A search of crystals of three elements for a given minimum direct gap

Calculations with HSE06 in VASP are used to search 12 crystals of three elements for one with a minimum direct gap of 2.4 eV, within 0.2 eV. Only one candidate is calculated at a time.

The following values of the mean nearest-neighbour distance are available from earlier calculations.

| candidate | mean nearest-neighbour distance (Å) |
|---|---|
| AlAgTe2 (P3m1) | 2.7583 |
| ZrGeO4 (I4_1/a) | 1.8290 |
| PNO (Cc) | 1.5630 |
| KNbO3 (P4mm) | 2.0789 |
| VInO4 (I4_1/a) | 1.8004 |
| RbCdF3 (cubic perovskite) | 2.4131 |
| MgCd2S3 (Immm) | 2.6600 |
| Na3SbSe4 (I-43m) | 2.7043 |
| TaIrSi (half-Heusler) | 2.5548 |
| Cd2SeS (I-42d) | 2.5811 |
| LaVO4 (I4_1/amd) | 1.8320 |
| AgInTe2 (I-42d) | 2.8103 |

Among crystals of three elements, a larger mean nearest-neighbour distance has mostly been found to go with a smaller minimum direct gap. The choice of candidates is guided accordingly.

1. AgInTe2 is calculated first. The result is 1.0 eV.
2. This is too low, so a crystal with a smaller mean nearest-neighbour distance is taken next: TaIrSi, whose mean nearest-neighbour distance is 2.5548 Å. It gives 2.3 eV.

The crystal sought has thus been found, after two runs.